# Finding a target mean nearest-neighbour distance for HfMo2N3 (P6_3/mmc) by varying the biaxial strain in the (11-20) plane

Here we search for the biaxial strain in the (11-20) plane that gives HfMo2N3 (P6_3/mmc) a mean nearest-neighbour distance of 2.1949 Å, with a tolerance of 0.0010 Å, by running PBEsol calculations in VASP 6.6.1. Runs are available at 0, +1, +2 and +3 % and at no other settings.

The first run, at +2 %, gives 2.2032 Å.

The result is too high, and stretching a crystal usually moves its atoms apart. Following that, we choose +1 % for the next run and obtain 2.1948 Å.

This is within the tolerance of the target, so the search ends here after two runs.